Question: which of 17 films with (001) faces reaches an electron affinity of 1.245 eV, within 0.200 eV? I answer it one calculation at a time, with PBE in CP2K. The structures were relaxed beforehand with r2SCAN.

I start from the band gaps calculated earlier for each candidate.

| candidate | crystal structure | film | band gap (eV) |
|---|---|---|---|
| MgC2(001) | I4/mmm | 11.2 Å | 2.388 |
| Sc2AlN3(001) | C2/m | 11.8 Å | 0.814 |
| HfO2(001) | Pnma | 6.5 Å | 4.005 |
| YN(001) | rock salt | 12.3 Å | 0.199 |
| Ag4WO4(001) | I4/mmm | 7.3 Å | 0.157 |
| RbCl(001) | rock salt | 16.7 Å | 4.805 |
| GeO2(001) | P4_12_12 | 7.2 Å | 2.252 |
| NaBF4(001) | Cmcm | 6.9 Å | 7.838 |
| SnO2(001) | Pbcn | 13.1 Å | 0.541 |
| Mg4Zn3O7(001) | C2/m | 13.4 Å | 1.783 |
| Ag2CO3(001) | P2_1/m | 9.8 Å | 1.105 |
| Li2TiF6(001) | P4_2/mnm | 9.1 Å | 4.616 |
| Al2Si2O7(001) | C2/c | 4.4 Å | 3.734 |
| MgTiO3(001) | C2/m | 12.7 Å | 2.891 |
| GeSnO4(001) | I4_1/a | 10.7 Å | 1.357 |
| SrHfO3(001) | Pnma | 11.5 Å | 3.715 |
| CsI3(001) | Pnma | 10.5 Å | 1.867 |

My choice follows earlier results for films with (001) faces, in which the electron affinity is mostly smaller where the band gap is larger.

I begin with SrHfO3(001) and get an electron affinity of 1.976 eV. Too high. Moving to a larger band gap, the next choice is Li2TiF6(001) (4.616 eV), which yields 3.735 eV. The rule of thumb fails for Li2TiF6(001): its result moved away from the target. The band gap alone is not enough. I continue. A candidate with a larger band gap should bring the value down. The next one is NaBF4(001), whose band gap is 7.838 eV, and it gives 1.388 eV. This is the crystal I was looking for.